For Mn3Co3Sn2 (Amm2), the biaxial strain in the (001) plane giving a density of states near the Fermi level of 1.234 states/eV per atom (within 0.001 states/eV per atom) is determined by a series of PBEsol runs in FLEUR MaX-R8.1. Structures relaxed previously with PBE were used for these calculations. No settings other than -3, -2, -1 and 0 % were considered in the runs.

A first run at 0 % gives 1.116 states/eV per atom.

Since the value at the extreme setting was already too low, the search is limited to the settings on one side. -2 % is tried next and gives 1.231 states/eV per atom.

The last step went the right way but not far enough, so -3 %, further on, is tried next. It gives 1.234 states/eV per atom.

With this, the tolerance is satisfied. In total, three runs were made.

The complete sequence of runs is given in the table below.

| strain (%) | DOS within 0.2 eV of the Fermi level (states/eV per atom) |
|---|---|
| 0 | 1.116 |
| -2 | 1.231 |
| -3 | 1.234 |